# Among crystals of space group R3m that contain sulfur: which crystal has the band gap we need

We look for a band gap of 2.30 eV, within 0.09 eV, among 15 crystals of space group R3m that contain sulfur. The band gap is calculated with PBE in Quantum ESPRESSO, one candidate at a time. The table below lists the formation energy for every candidate, taken from earlier calculations.

| candidate | formation energy (eV/atom) |
|---|---|
| Hg7Se5S2 | -0.193 |
| CuPb4Se4S4 | -0.083 |
| Mg2Zn3S5 | -1.048 |
| Mg2Cd3SeS4 | -0.927 |
| Zn5Te4S | -0.484 |
| MgZn4SeS4 | -0.878 |
| KCrSeS | -0.886 |
| NaCrSeS | -0.879 |
| Zn5Pb2SeS6 | -0.622 |
| ZnPb4Se4S4 | -0.155 |
| CdNiS2 | -0.314 |
| LiCrSeS | -0.912 |
| V4SeS7 | -0.807 |
| Mg5SeS4 | -1.388 |
| NbVCS | -0.749 |

Earlier results give us a rule of thumb for crystals of space group R3m that contain sulfur. When the formation energy is higher, the band gap is mostly smaller. This guides which candidate we try.

1. Our first calculation is for Mg5SeS4. It gives 2.65 eV.
2. We are above the target. So we look for a higher formation energy. Mg2Zn3S5, at -1.048 eV/atom, gives 2.28 eV.

The search is over after two runs: this crystal is the one we were looking for.